The goal is a minimum direct gap of 5.95 eV, within 0.01 eV, for KF (rock salt). The setting to adjust is the biaxial strain in the (111) plane, and each run uses PBE+D3(BJ) in GPAW 26.7.0. Runs can only be set up at the following settings: 0, +1.2, +2.4 and +3.6 %.

A first calculation at 0 % yields 6.19 eV. Since the starting setting was an extreme one and its result came out too high, the search can only move in one direction. Trying +2.4 % gives 6.03 eV.

From a linear estimate based on the last two runs, the target lies near +3.6 %. The closest setting we can use is +3.6 %, giving 5.95 eV. Since this is within the tolerance, no further runs are needed. In total the search took three runs.